Search among crystals that contain barium for a set mean nearest-neighbour distance

The search covers 15 crystals that contain barium, and ends when a candidate with a mean nearest-neighbour distance of 2.0917 Å, within 0.0300 Å, is found. Each PET-MAD-S 1.6 calculation is done in UPET 0.3.1.

The mean atomic mass of each candidate is already known and is listed below.

| candidate | structure | mean atomic mass (u) |
|---|---|---|
| BaO | NiAs type | 77 |
| BaSrGa8 | C2/m | 78 |
| Ba3SrTa2O9 | P-3m1 | 67 |
| Ba3TiSn2O9 | P-3m1 | 56 |
| BaNa3LuSe4 | P-43m | 77 |
| BaHfInSi2 | Cmmm | 97 |
| BaZrB2O6 | R-3 | 35 |
| Ba2AuP | Heusler | 126 |
| BaFe2AsP | I4mm | 71 |
| BaCaPd2Si2 | Pmm2 | 74 |
| BaAg2GeSe3S | Cm | 87 |
| BaPtSn | P-6m2 | 150 |
| BaZrSe3 | P6_3/mmc | 93 |
| BaZnF4 | Cmc2_1 | 46 |
| BaAl4PbTe8 | P422 | 105 |

For crystals that contain barium, previous results suggest that the mean nearest-neighbour distance is mostly larger when the mean atomic mass is higher, and the candidates are chosen with this in mind. The first calculation, for BaCaPd2Si2, gives a mean nearest-neighbour distance of 2.6951 Å. The value is above the target. The next candidate has a lower mean atomic mass: BaZrB2O6, at 35 u, which gives 1.5849 Å. On a linear estimate, the target corresponds to a mean atomic mass near 53 u. Among the remaining crystals Ba3TiSn2O9 is closest, at 56 u, and its result is 2.1891 Å. A linear estimate from the last two results points to a mean atomic mass of roughly 53 u. The closest remaining candidate is BaZnF4, at 46 u, which gives 2.1053 Å. This crystal is therefore the one that was looked for, and no further candidates need checking.